At what biaxial strain in the (001) plane does Si2GeSn (Pmm2) reach a volume per atom of 25.05 Å³, to within 0.06 Å³? To find out, we run PBEsol calculations in GPAW at several settings. The settings available for a run are 0, +1.5, +3 and +4.5 %, and nothing in between.

We start at 0 % and get 23.94 Å³. Running +3 % next gives 24.72 Å³. This setting was chosen because the value was too low and stretching a crystal usually gives it more volume. A straight line through the last two runs reaches the target at about +4.3 %. The nearest available setting is +4.5 %, which gives 25.08 Å³. This meets the target within the tolerance. The search took three runs in total.